Selecting among films with (11-20) faces that contain sulfur by electron affinity

The aim is to find, among 10 films with (11-20) faces that contain sulfur, one whose electron affinity equals 3.06 eV within 0.04 eV. Candidates are calculated one at a time with HSE06@PBE, using GPAW 26.7.0. The crystal structures had been relaxed with LDA before these calculations. The band gap of each candidate is known from earlier calculations and is listed below.

```
candidate        crystal structure    film  band gap (eV)
Pb3TeSeS(11-20)               P3m1   4.3 Å          1.981
Pb2SeS(11-20)                  R3m   6.3 Å          0.864
Zr2SN2(11-20)             P6_3/mmc   7.1 Å          2.688
MgHgS2(11-20)                  R3m   8.1 Å          2.715
MgCdS2(11-20)                 P3m1   4.0 Å          3.982
Mg2SeS(11-20)                  R3m  14.2 Å          3.919
Zn4SeS3(11-20)                P3m1   3.8 Å          4.221
Zn2SeS(11-20)                 P3m1   7.7 Å          3.566
MgSnSeS(11-20)                 R3m   5.9 Å          2.284
MgSnTeS(11-20)                 R3m  18.3 Å          0.809
```

Earlier results for films with (11-20) faces that contain sulfur link a larger band gap to a smaller electron affinity in most cases, and the candidates are chosen accordingly.

We start with MgHgS2(11-20), which gives 3.98 eV.

Since the result exceeds the target, the next candidate has a larger band gap. This is Zn4SeS3(11-20) (4.221 eV), which gives 2.76 eV.

Linear estimation from the last two results points to a band gap of about 3.851 eV. We take Mg2SeS(11-20), whose band gap of 3.919 eV is the closest available, and obtain 2.93 eV.

The linear estimate from the last two results places the target near a band gap of 3.688 eV. The closest remaining candidate is Zn2SeS(11-20), at 3.566 eV, which yields 3.08 eV.

This crystal meets the target, and no further candidates are examined.